**Biaxial strain in the (0001) plane needed for the target volume per atom of ZrSnTe4 (P3m1)**

We look for the biaxial strain in the (0001) plane at which ZrSnTe4 (P3m1) has a volume per atom of 30.6 Å³, within 0.1 Å³. All runs use PBE+D3(BJ) in VASP 6.6.1. Runs are possible only at -1.6, -0.8, 0, +0.8 and +1.6 %.

Run 1 at 0 % gives 30.3 Å³.

It is known that stretching a crystal usually gives it more volume. With the value too low, the next setting is +0.8 %, and it gives 30.6 Å³.

This is within tolerance of the target, so the search ends.